Matching a required defect formation energy within a set of point defects in crystals that contain hafnium

Among 15 point defects in crystals that contain hafnium, one is sought whose defect formation energy equals 17.599 eV within 0.700 eV. The candidates are calculated one after the other with r2SCAN in VASP.

The table below lists the maximum shift of a host atom of each candidate, as obtained in earlier calculations.

```
candidate,crystal structure,defect,max. shift of a host atom (Å)
Hf4TaC5,I4/m,"Ta-on-Hf antisite, cell of 30 atoms",0.04
Zr2HfTiO8,Cmm2,"O vacancy (site 2 of 4), cell of 23 atoms",0.17
HfTi3O8,C222,"O interstitial, cell of 37 atoms",0.71
HfSn3O8,Pmmm,"O vacancy (site 1 of 4), cell of 23 atoms",0.18
Zr2HfCN2,P3m1,"H interstitial, cell of 25 atoms",0.10
ZrHfO4,I4_1/a,"Zr vacancy, cell of 23 atoms",0.24
HfTiO4,I-4m2,"Ti vacancy, cell of 29 atoms",0.82
Hf4AlGaN2,P-6m2,"Al vacancy, cell of 31 atoms",0.06
HfAl,P4/mmm,"H interstitial, cell of 33 atoms",0.06
ZrHfTi2O8,P2,"O vacancy (site 2 of 4), cell of 23 atoms",0.15
Zr2Hf3N5,R-3m,"H interstitial, cell of 31 atoms",0.17
HfTiN,Cmmm,"Ti-on-Hf antisite, cell of 24 atoms",0.06
Hf9Re4O3,P6_3/mmc,"Re interstitial, cell of 33 atoms",0.10
HfVO4,Pmn2_1,"Hf-on-V antisite, cell of 24 atoms",0.18
Hf3TiC2N2,R3m,"Hf vacancy (site 1 of 3), cell of 31 atoms",0.13
```

Since earlier results for point defects in crystals that contain hafnium show that a larger maximum shift of a host atom mostly accompanies a higher defect formation energy, this relation serves as a guide in choosing among the candidates.

1. For the O vacancy in Zr2HfTiO8, the first candidate, the calculation gives 6.944 eV.
2. As the value falls short of the target, the next candidate should have a larger maximum shift of a host atom. This is the O interstitial in HfTi3O8, at 0.71 Å, which gives 1.245 eV.
3. The result for the O interstitial in HfTi3O8 moved away from the target, contrary to the rule of thumb. The maximum shift of a host atom is therefore not all that determines the result. The search continues. Since the value is too low, a candidate with a larger maximum shift of a host atom is chosen, namely the Ti vacancy in HfTiO4 (0.82 Å). The calculation gives 17.204 eV.

The result matches the target of 17.599 eV within the tolerance, so this crystal is the one looked for, found after three runs.